We search for the strain along [11-20] under uniaxial stress that gives Mn5Si3 (P6_3/mcm) a mean nearest-neighbour distance of 2.2879 Å within 0.0001 Å. The mean nearest-neighbour distance is calculated with PBEsol in GPAW 26.7.0. Only the settings -1, 0, +1 and +2 % are available for calculation.

At 0 %, the first run yields 2.2876 Å. The last result was too low. The relevant physical fact is that stretching a crystal usually moves its atoms apart. Accordingly, +2 % was chosen next. This run gave 2.2884 Å. A linear estimate gives about +0.8 %. The nearest setting that can be used is +1 %. It gives 2.2879 Å. The target is met within the tolerance. The search ends with this run.

Every run described above appears in the table below, listed in the order it was made.

| strain (%) | mean nearest-neighbour distance (Å) |
|---|---|
| 0 | 2.2876 |
| 2 | 2.2884 |
| 1 | 2.2879 |